I am looking for a crystal among 12 crystals of space group Cmmm whose transverse speed of sound is 2.98 km/s, within 0.08 km/s. Each candidate is calculated in turn with PET-MAD-S 1.6 in UPET 0.3.1. For each candidate, the table below lists the mean nearest-neighbour distance from earlier calculations.

| candidate | mean nearest-neighbour distance (Å) |
|---|---|
| LaWB4 | 2.0595 |
| TiVSi2 | 2.5221 |
| WGeO4 | 1.9048 |
| W2MoS9 | 2.3269 |
| BiSbO4 | 2.0496 |
| W2MoSe9 | 2.4456 |
| Hf3MoN4 | 2.2279 |
| GeSnO4 | 1.9220 |
| NbMo3 | 2.7272 |
| GaIn3Te4 | 3.0672 |
| W2MoO9 | 1.8960 |
| Sc2BiF9 | 2.0479 |

Earlier results for crystals of space group Cmmm show that those with a larger mean nearest-neighbour distance mostly have a lower transverse speed of sound. This guides the choice of the next candidate.

I start with W2MoO9, which gives 4.43 km/s. Too high, so I pick TiVSi2, whose mean nearest-neighbour distance is larger at 2.5221 Å. Its result is 3.72 km/s. Above target. The next choice is NbMo3, with a larger mean nearest-neighbour distance of 2.7272 Å, giving 2.94 km/s. So this is the crystal that fits the target of 2.98 km/s. The search ends after three runs.